We seek the biaxial strain in the (0001) plane for which the minimum direct gap of GeC (P6_3mc) equals 3.494 eV within 0.030 eV. The calculations are done with LDA+SOC using GPAW 26.7.0. Structural relaxation was done separately, using r2SCAN. Only the settings -2, -1, 0, +1 and +2 % were available for the runs.

The starting point is 0 %. It gives 3.109 eV.

This undershoots the target. To learn which way to move, we try +1 %. The result is 2.835 eV.

By a linear estimate, the target lies at roughly -1.4 %. The run is made at -1 %, the nearest available setting. It returns 3.390 eV.

Moving further in the same direction, we run at -2 %. It returns 3.559 eV.

Neither -2 % nor -1 % gives a result within the tolerance. Their results lie on opposite sides of the target of 3.494 eV. The closest value is 3.559 eV, from -2 %. Linear interpolation between them gives approximately -1.6 %.